At which biaxial strain in its plane does the electron affinity of Ga3Se2S (single layer) reach 4.0 eV, within 0.1 eV? Calculations with HSE06@PBE in GPAW answer this. These calculations use structures relaxed with PBE. Runs are available only at -1.5, 0, +1.5 and +3 %.

First result: 3.7 eV, at 0 %. Since the value is too low and one run leaves the direction open, we test +1.5 % and get 4.0 eV. The target, 4.0 eV, is met within tolerance, and the search ends.